Searching crystals of space group Fm-3m for a target formation energy

Which of 11 crystals of space group Fm-3m has a formation energy of −1.8779 eV/atom, within 0.1000 eV/atom? This is found by calculations with PBEsol in VASP, one candidate at a time.

The mean atomic mass of each candidate is available beforehand. It is shown here.

```
candidate  mean atomic mass (u)
K2LiSbI6                   96.8
RuPb2BiO6                  82.0
Cs2PdF6                    54.0
LuYAl2O6                   41.4
Ca6GeO8                    29.4
InBiH6                     41.2
KW3                       147.7
Mg2NbAlO6                  26.4
RbNa2BiI6                 110.2
K3FeF6                     28.7
Li2SnCl6                   38.4
```

For crystals of space group Fm-3m, earlier results indicate that mean atomic mass and formation energy mostly rise together. The candidates are chosen with this in mind.

The first candidate is LuYAl2O6. Its formation energy comes out as −3.3104 eV/atom. This is too low. So a crystal with a higher mean atomic mass is taken next: RuPb2BiO6, with 82.0 u. It gives −1.0148 eV/atom. A straight line through the last two results puts the target at a mean atomic mass of about 66.7 u. Of the crystals left, Cs2PdF6 comes nearest, with 54.0 u. It gives −2.1736 eV/atom. Among the untried candidates, none has a mean atomic mass between 54.0 u and 82.0 u. This interval is where the wanted crystal is expected, given the results so far and the search rule. The search is therefore ended without a hit. The closest value was −2.1736 eV/atom, for Cs2PdF6.